### Na2O (antifluorite) and pressure: a step-by-step search for a wanted elastic constant C12

In this example we want to find the pressure at which the elastic constant C12 of Na2O (antifluorite) comes to 38.97 GPa, within 1.00 GPa. We answer this with calculations using PBEsol in VASP 6.6.1. Only 0, 2.5, 5 and 7.5 GPa are available as settings for the runs, and any answer must be chosen from among them.

We begin with a first run at 0 GPa, which gives 18.92 GPa. Since the first run sat at the edge of the available settings and its value was too low, all remaining candidates lie on one side. Of these, 5 GPa comes next, and it gives 39.06 GPa. That result is close enough to the target, 38.97 GPa, and the search ends after two runs. Between the runs, the value would pass through exactly 38.97 GPa at about 4.98 GPa, according to interpolation.